To establish the pressure that gives VPb2Se2ClO8 (P2_1) a band gap of 2.411 eV, within 0.020 eV, a series of HSE06 calculations is run in VASP 6.6.1. The geometries were not optimized with the present method. They had been relaxed with r2SCAN in advance. Calculations are available only at 0, 2, 4 and 6 GPa.

The search begins at 4 GPa, where the result is 2.136 eV.

The value is too low, and one run alone does not indicate the direction of change. A second run at 0 GPa is therefore made, giving 2.407 eV.

This lies within the tolerance, and no further runs are required.